## Finding a crystal with a given density of states near the Fermi level among films that contain platinum

We look for a crystal among 8 films that contain platinum whose density of states near the Fermi level is 0.497 states/eV per atom, to within 0.020 states/eV per atom. Candidates are calculated one by one with r2SCAN in the unnamed plane-wave code. The table below lists the mean nearest-neighbour distance of each candidate, taken from earlier calculations.

| candidate | crystal structure | film | mean nearest-neighbour distance (Å) |
|---|---|---|---|
| Li2PtSb(110) | F-43m | 13.5 Å | 2.6440 |
| Co2PdPtSi4(010) | – | 12 Å, Pd at the surface | 2.2843 |
| MgNbPt2(110) | P4/mmm | 10.1 Å | 2.7481 |
| NiPt3Si4(010) | P2_1/m | 8.8 Å | 2.3285 |
| PdPtGe2(100) | Pmn2_1 | 5.5 Å | 2.4630 |
| Fe2Co3Pt15(111) | – | 11 Å, Fe at the surface | 2.6858 |
| PtRh(10-10) | R-3m | 5.5 Å | 2.6195 |
| Pt2Si(10-10) | P-62m | 22.5 Å | 2.4009 |

The choice is guided by what earlier results show for films that contain platinum: where the mean nearest-neighbour distance is larger, the density of states near the Fermi level is mostly higher as well.

1. The search begins with Co2PdPtSi4(010), and the result is 0.265 states/eV per atom.
2. Too low. Moving to a larger mean nearest-neighbour distance, the search takes Pt2Si(10-10), at 2.4009 Å, which returns 0.226 states/eV per atom.
3. This did not go as the rule of thumb suggested: Pt2Si(10-10) is further from the target. The mean nearest-neighbour distance is only part of the picture, so we continue. Since the value falls short of the target, PdPtGe2(100) was taken next because of its larger mean nearest-neighbour distance of 2.4630 Å. The result is 0.488 states/eV per atom.

The search therefore ends with this crystal.